### A crystal with a target Debye temperature among crystals of three elements

The aim is to find which of 16 crystals of three elements has a Debye temperature of 341 K, within 20 K. The Debye temperature is calculated for one candidate at a time, with PET-OMat-S in UPET 0.3.1.

The mean atomic mass of each candidate is already known and listed below.

\begin{tabular}{lr}
\hline
candidate & mean atomic mass (u) \\
\hline
Co5Ag6Ir (P3m1) & 95 \\
Si3Ge3N8 (C2) & 30 \\
NbSiP (P4/nmm) & 51 \\
Ni4GeS8 (F-43m) & 43 \\
Hf5SiN8 (F-43m) & 74 \\
YNbN2 (P6\_3/mmc) & 52 \\
Pt4GeSe5 (R-3m) & 125 \\
TaNb4Ru5 (P2/m) & 106 \\
HfCrN2 (Imm2) & 65 \\
Ge2Pb5C3 (Imm2) & 122 \\
CuPtSn2 (P-3m1) & 124 \\
Ni2Cu2Ir (I4/mmm) & 87 \\
V3Bi3N8 (Pm) & 64 \\
CsBaI3 (cubic perovskite) & 130 \\
CrWB8 (C2/m) & 32 \\
TiTaSi2 (R-3m) & 71 \\
\hline
\end{tabular}

For crystals of three elements, earlier results link mean atomic mass and Debye temperature. Those with a higher mean atomic mass mostly have a lower Debye temperature. This relation guides the choice. The first calculation is for YNbN2. It yields a Debye temperature of 662 K. Since the result lies above the target, a crystal with a higher mean atomic mass is taken next: TaNb4Ru5, at 106 u, which gives 357 K. This crystal is therefore the one that was sought.